The task is to determine the biaxial strain in the (0001) plane that brings the Fermi velocity of FeNi (R-3m) to 3.534 ×10⁵ m/s ± 0.010 ×10⁵ m/s, by calculations with PBE in VASP. Results can be obtained at -1.6, -0.8, 0, +0.8 and +1.6 %, but not at intermediate settings.

Starting at +1.6 %, the calculation returns 3.247 ×10⁵ m/s. A value too low at the extreme setting leaves settings on one side only. Of these, 0 % comes next. Its result is 3.432 ×10⁵ m/s.

A straight line through the last two runs reaches the target at about -0.88 %. The nearest available setting is -0.8 %, which gives 3.497 ×10⁵ m/s. A linear estimate from the last two results puts the target near -1.26 %. The closest setting available, -1.6 %, gives 3.531 ×10⁵ m/s. This is within the tolerance, and the search ends.